### Searching among crystals of space group I4/m for a chosen volume per atom

Which of 13 crystals of space group I4/m reaches a volume per atom of 9.980 Å³, within 1.000 Å³? To answer this, I computed the volume per atom of one candidate at a time with PET-OMat-S in UPET. The mean atomic mass of each candidate is already known and is listed in the table below.

| candidate | mean atomic mass (u) |
|---|---|
| Co4Rh | 67.7 |
| HfV4N5 | 45.2 |
| Ca2TiMoO6 | 32.0 |
| Nb5Te4 | 108.3 |
| BaCa4 | 59.5 |
| In2TeS4 | 69.4 |
| ZrTi4N5 | 35.3 |
| Sc4InN5 | 36.5 |
| In2Te5 | 123.9 |
| Ca2HfPbO6 | 56.2 |
| WMo4 | 113.5 |
| Sr2CoReO6 | 51.6 |
| PbZrO3 | 69.3 |

Among crystals of space group I4/m, a higher mean atomic mass has in earlier calculations mostly gone together with a larger volume per atom, and I relied on this to choose the next candidate.

1. The search opened with Co4Rh, which yielded 11.671 Å³.
2. The value exceeds the target. I therefore chose a candidate with a lower mean atomic mass, namely Ca2HfPbO6 (56.2 u), and obtained 13.806 Å³.
3. With Ca2HfPbO6, the value went the wrong way, despite the rule of thumb. I conclude that the mean atomic mass is not all that counts, and I continued with the remaining candidates. With the result too high, I selected HfV4N5, which has a lower mean atomic mass of 45.2 u. It yielded 9.565 Å³.

With this result inside the tolerance, I identified this crystal as the one sought.